# Tuning the volume per atom of MgZnTe2 (P-4m2) by biaxial strain in the (001) plane

We look for the biaxial strain in the (001) plane at which the volume per atom of MgZnTe2 (P-4m2) reaches 31.07 Å³, within 0.03 Å³, using PBEsol in VASP. The available settings are 0, +1, +2 and +3 %, and runs are limited to these.

First, at 0 %: 30.61 Å³. So far the result is too low. Given that stretching a crystal usually gives it more volume, +1 % is the natural next step, and it gives 30.86 Å³. Next, a linear estimate: about +1.8 %. The nearest available setting is +2 %, and it gives 31.07 Å³. This lies within the tolerance of the target, so the search ends after three runs.

The runs described above are listed below in the order they were made.

\begin{tabular}{lr}
\hline
strain (\%) & volume per atom (Å³) \\
\hline
0 & 30.61 \\
1 & 30.86 \\
2 & 31.07 \\
\hline
\end{tabular}